Which of 14 crystals that contain titanium has a density of 6.97 g/cm³, within 0.20 g/cm³? We calculated the density with PBEsol in the unnamed plane-wave code, one candidate at a time.

Below, the candidates are listed with their known mean atomic mass.

```
candidate   structure  mean atomic mass (u)
Sr2HfTiO6        Pmm2                 49.76
Ti2NiIrSi4         Pm                 57.37
TiGa        CsCl type                 58.80
HfTi3CN3         Amm2                 47.02
HfTi2Pb3O9       Cmmm                 69.32
Ti2VWSi4         Pmm2                 55.36
ZrTiSi4          Amm2                 41.91
TiGeO4         I4_1/a                 30.75
TiW7            P-4m2                166.84
Ti4SiGe3           Cm                 54.68
ZrTiW2N4        I-4m2                 70.35
TiNiO3            R-3                 30.91
TiTaNbCN2          P1                 60.29
Ti2PtMoSi4         Pm                 62.39
```

Earlier results for crystals that contain titanium show that those with a higher mean atomic mass mostly have a higher density. We used this to guide the choice.

For Ti2VWSi4, the first candidate, the density is 6.52 g/cm³.

The result falls short of the target. TiTaNbCN2, with its higher mean atomic mass of 60.29 u, gives 9.01 g/cm³.

The value is too high. The next candidate, Ti2NiIrSi4, has a lower mean atomic mass of 57.37 u and gives 7.04 g/cm³.

This crystal meets the target of 6.97 g/cm³, and the search ends.